One candidate at a time, MACE-MPA-0 calculations in MACE give the elastic constant C12 of 10 crystals of space group P4/mmm, until one reaches 20 GPa within 5 GPa.

Previous calculations supply the following values of volume per atom:

| candidate | volume per atom (Å³) |
|---|---|
| HfWC2 | 11.34 |
| Mn2ZnNi3 | 12.42 |
| NaLaHf2O6 | 13.84 |
| NbCu6Mo | 13.30 |
| Ba2ZrSnS6 | 25.85 |
| CuGe3TeSe3 | 22.24 |
| RbLaSi2O6 | 10.53 |
| Fe6CoPt5 | 13.67 |
| BaCaCd2O4 | 16.55 |
| Ba4Hf5PbO15 | 14.77 |

For crystals of space group P4/mmm, previous calculations show a trend: as the volume per atom rises, the elastic constant C12 mostly falls. A larger volume per atom therefore suggests a lower elastic constant C12.

Starting with Ba4Hf5PbO15, we obtain an elastic constant C12 of 94 GPa. To lower the result, we choose CuGe3TeSe3, whose volume per atom of 22.24 Å³ is larger. The calculation gives 18 GPa. That settles the search: this crystal is the one wanted.